Which of 12 crystals that contain strontium has a Young's modulus of 176 GPa, within 5 GPa? The Young's modulus is calculated with MACE-MPA-0 in MACE, one candidate at a time.

Earlier calculations have given the formation energy for every candidate. These values are collected below.

| candidate | structure | formation energy (eV/atom) |
|---|---|---|
| Sr3TaNb2O9 | P-3m1 | -2.9557 |
| BaSrNb2O6 | P4/mmm | -2.9136 |
| SrLi2TaNbO7 | P4/nmm | -2.8637 |
| SrHfO3 | P4/mbm | -3.5446 |
| Sr3Pt2O7 | C2/m | -1.7774 |
| NaSr2BrO6 | Fm-3m | -1.5433 |
| Sr3PbO | Pm-3m | -1.5191 |
| BaSrCuO3 | Pmmm | -2.1150 |
| Ba2SrZr3O9 | P4/mmm | -3.3711 |
| SrLi8CdB4O12 | P2/m | -2.3969 |
| K5Sr2P3 | Fmmm | -0.4894 |
| Sr2NbSnO6 | P4/m | -2.6325 |

The choice is guided by earlier results for crystals that contain strontium, in which the Young's modulus is mostly lower where the formation energy is higher.

The search is begun with NaSr2BrO6, for which 128 GPa is obtained.

Since the result is too low, a lower formation energy is required. The candidate BaSrCuO3 (-2.1150 eV/atom) gives 118 GPa.

The result for BaSrCuO3 moved away from the target, contrary to the rule of thumb, so the formation energy is evidently not the only factor. The search is continued. Since the result is too low, a lower formation energy is required. The candidate Sr3TaNb2O9 (-2.9557 eV/atom) gives 197 GPa.

By a straight line through the last two points, the target lies near a formation energy of -2.7322 eV/atom. Sr2NbSnO6, with -2.6325 eV/atom, comes closest and gives 177 GPa.

The target, 176 GPa, is met by this crystal, which is therefore the one sought.